Which biaxial strain in the (001) plane gives Nb (bcc) the wanted basal-plane product of resistivity and mean free path

The task was to set the biaxial strain in the (001) plane so that Nb (bcc) had a basal-plane product of resistivity and mean free path of 3.95 ×10⁻¹⁶ Ω m², within 0.01 ×10⁻¹⁶ Ω m². Calculations with PBEsol in GPAW answered it. The available settings were -1.5, -0.75, +0.75 and +1.5 %. No others could be used.

At -0.75 %, the first run gave 3.80 ×10⁻¹⁶ Ω m². That was too low. One run did not show which way to go, so we tried +0.75 %. It gave 3.87 ×10⁻¹⁶ Ω m².

Still short of the target, but in the right direction. We continued to +1.5 %, which gave 3.94 ×10⁻¹⁶ Ω m². This lay within the tolerance of the target, so we stopped.